The question was at which pressure the lattice parameter c of WMo2N3 (P6_3/mmc) reaches 17.252 Å, within 0.004 Å. I answered it with MACE-MPA-0 calculations in MACE. For the setting itself, the options are limited to 0, 2.5, 5 and 7.5 GPa.

I started at 0 GPa, which gave 17.336 Å.

With the current value too high, and given that pressure usually shortens the lattice parameters, the sensible next step was 5 GPa. It produced 17.279 Å.

A linear estimate from the last two runs gives about 7.4 GPa. Running at 7.5 GPa, the nearest setting available, gave 17.252 Å.

This lands close enough to the target of 17.252 Å, and the search ended after three runs.